Which of 9 crystals of space group P2_1/c has a formation energy of -1.723 eV/atom, within 0.050 eV/atom? To answer this, candidates are calculated one after another using PBEsol in VASP 6.6.1. The mean atomic mass is already known for every candidate and is listed below.

```
candidate  mean atomic mass (u)
Na3YF6                    27.19
TiSnO4                    38.43
Na3InF6                   29.78
BaSnO2                    72.01
SrSnO2                    59.58
TiSiO4                    23.32
WO2                       71.95
TiGeO4                    30.75
PdPtSe2S2                 87.26
```

Previous results show a tendency, within crystals of space group P2_1/c, for a higher mean atomic mass to go with a higher formation energy. This informs the order in which candidates are examined.

First to be calculated is PdPtSe2S2, with a formation energy of -0.294 eV/atom. Since the result is above the target, SrSnO2 is chosen next for its lower mean atomic mass of 59.58 u. Its result is -2.122 eV/atom. Linear estimate from the last two results: mean atomic mass about 65.62 u. Closest remaining candidate: WO2, at 71.95 u. Result: -1.739 eV/atom. The result is within tolerance of the target, which identifies this as the crystal sought.